## Screening crystals that contain calcium for a desired maximum zone-centre phonon frequency without LO shift

Which of 10 crystals that contain calcium has a maximum zone-centre phonon frequency without LO shift of 640 cm⁻¹, within 7 cm⁻¹? The maximum zone-centre phonon frequency without LO shift is calculated with SevenNet-l3i5 in SevenNet, one candidate at a time.

For each candidate, previous calculations provide the bulk modulus, as shown below.

| candidate | structure | bulk modulus (GPa) |
|---|---|---|
| CaZrO3 | P4mm | 91.38 |
| CaScAl4 | Pmma | 65.42 |
| Ca2MgCd2HgO6 | Cm | 90.17 |
| SrCaNb2O6 | Imm2 | 164.16 |
| Sr2CaRu3O9 | P4/mmm | 151.88 |
| Ca6Ti2ZnCoO12 | R32 | 109.99 |
| SrCaFe2O6 | P4/mmm | 122.27 |
| SrCaHf2O6 | Imm2 | 159.40 |
| CaTaNb2O6 | Amm2 | 135.36 |
| Ca2Ti2O5 | P4/mmm | 129.25 |

Among crystals that contain calcium, a higher bulk modulus has in earlier results mostly gone with a higher maximum zone-centre phonon frequency without LO shift. The search makes use of this. The first candidate is CaScAl4, whose maximum zone-centre phonon frequency without LO shift comes out as 359 cm⁻¹. The value lies below the target. The next candidate has a higher bulk modulus: CaTaNb2O6, at 135.36 GPa, which gives 644 cm⁻¹. With the target at 640 cm⁻¹, this result is close enough, and the search concludes with this crystal.